# Screening crystals of space group P-3m1 for a target formation energy

Using r2SCAN in VASP, I calculate the formation energy of 15 crystals of space group P-3m1 one at a time until one reaches -2.339 eV/atom within 0.080 eV/atom. The table gives the mean nearest-neighbour distance of each candidate, taken from earlier calculations.

```
candidate   mean nearest-neighbour distance (Å)
MgAl2AgAu2                               2.6979
Ta5VC6                                   2.2034
NaAg3C2O6                                1.6893
LaY2Cd3                                  3.2253
LaAl2Ge2                                 2.6718
Be2AlNi3                                 2.2831
ZnPb2TeSe2                               2.9521
Zr3SnPb2O9                               2.1933
ReMo2O9                                  1.8772
Ba6Na2PN                                 3.1225
KAgBr2                                   3.0130
SrCu2Sb2                                 2.7369
SiGeO4                                   1.6473
Rh3Mo2                                   2.6819
MgHfIn2O6                                2.0887
```

Among crystals of space group P-3m1, a larger mean nearest-neighbour distance has mostly gone with a higher formation energy in earlier results, and this guides my choice. The first candidate is Ta5VC6, with a formation energy of -0.683 eV/atom. The result is above the target. Next is SiGeO4, with a smaller mean nearest-neighbour distance of 1.6473 Å, which gives -2.310 eV/atom. That matches the target of -2.339 eV/atom within the tolerance, and I stop after two runs.